# The strain along [001] under uniaxial stress at which VNiCu (Imm2) reaches a target density

For VNiCu (Imm2), we search for the strain along [001] under uniaxial stress that gives a density of 8.34 g/cm³ within 0.01 g/cm³. The calculations use PBEsol in the unnamed plane-wave code. Calculations are possible at -3, -1.5, 0, +1.5 and +3 % and at no intermediate or further settings.

Our first run uses 0 % and returns 8.44 g/cm³.
So far the result is too high, and stretching a crystal usually lowers its density. The search therefore continues with +3 % and obtains 8.33 g/cm³.
The value falls within the tolerance, and the search concludes here.